At what biaxial strain in the (10-10) plane is the band gap of TiSi3O8 (P3m1) 4.67 eV, to within 0.04 eV? We find out with r2SCAN calculations in GPAW. Runs are possible only at 0, +1.5, +3 and +4.5 %.

Starting at 0 %, the calculation returns 4.75 eV.
The first run uses the setting at one end of the range and gives a value that is too high. Only settings on one side remain, so +3 % comes next. It gives 4.37 eV.
With the target between the values at 0 % and +3 %, the next setting is +1.5 %, between the two. It yields 4.57 eV.
No setting reaches 4.67 eV within the tolerance. 0 % and +1.5 % are neighbours, and their results bracket the target, but neither lies within the tolerance. The closest is 0 %, with 4.75 eV. A straight line between the two results reaches 4.67 eV at about +0.7 %.